Which of 8 sheets that contain hydrogen has an ionisation energy of 1.28 eV, within 0.10 eV? We calculate the ionisation energy with r2SCAN+rVV10 in VASP, one candidate at a time.

From earlier calculations we already know the band gap of every candidate. Here they are:

| candidate | form | band gap (eV) |
|---|---|---|
| SnPHO3 | single layer | 4.4 |
| CdH2O2 | single layer | 2.8 |
| SiH | 4 layers | 2.3 |
| CrH2O2 | single layer | 1.1 |
| NiH2O2 | 4 layers | 2.0 |
| MgH2O2 | 4 layers | 4.0 |
| FeH2O2 | 2 layers | 0.2 |
| GeH | single layer | 1.6 |

We pick candidates with one trend in mind. In earlier results for sheets that contain hydrogen, a larger band gap mostly came with a higher ionisation energy. First we calculate MgH2O2 and obtain 4.64 eV. The value is too high, so we choose CrH2O2, which has a smaller band gap of 1.1 eV. The calculation gives 2.87 eV. We need a lower result, which points to a smaller band gap. FeH2O2, with 0.2 eV, gives 1.24 eV. The result is within the tolerance, and this crystal is the one the search was after.